**Finding the pressure that sets the mean nearest-neighbour distance of Cu3AsSe4 (I-42m)**

Task: find the pressure at which Cu3AsSe4 (I-42m) has a mean nearest-neighbour distance of 2.3177 Å, within 0.0020 Å. The runs use LDA in Quantum ESPRESSO. The available settings are 0, 1.5, 3 and 6 GPa, and no others.

The calculation at 0 GPa comes first. It gives 2.3452 Å. The result is too high. Recall that pressure usually brings the atoms closer together. We therefore try 1.5 GPa and get 2.3316 Å. A linear estimate from the last two runs gives about 3.0 GPa. The closest setting we can use is 3 GPa. The result is 2.3185 Å. That is close enough. The search took three runs.